The question considered is which biaxial strain in the (001) plane brings the density of Ba2YNbO6 (Fm-3m) to 5.94 g/cm³, with a tolerance of 0.01 g/cm³. It is answered by PET-OMAD-S calculations in UPET. Results exist for the settings 0, +0.8, +1.6 and +2.4 % only. Intermediate settings were not computed.

At +0.8 %, the initial calculation yields 6.08 g/cm³. As stretching a crystal usually lowers its density, and the value obtained so far was too high, the search continued with +1.6 %. The result was 6.01 g/cm³. A straight line through the last two runs reaches the target at about +2.40 %. The nearest available setting is +2.4 %, which gives 5.93 g/cm³. The result is close enough to 5.94 g/cm³, so no further runs are needed. The search took three runs.